Adjustment of pressure to set the lattice parameter a of BeO (wurtzite)

The aim was to find the pressure at which the lattice parameter a of BeO (wurtzite) reached 2.6822 Å, within 0.0020 Å. This was answered with PBEsol calculations in Quantum ESPRESSO. Only the settings 0, 3, 6 and 12 GPa were available for the runs.

A first run at 0 GPa gave 2.6949 Å.

The result up to this point was too high, and pressure usually shortens the lattice parameters. The search therefore went on with 3 GPa, which gave 2.6829 Å.

That met the target of 2.6822 Å within the tolerance, so the search stopped.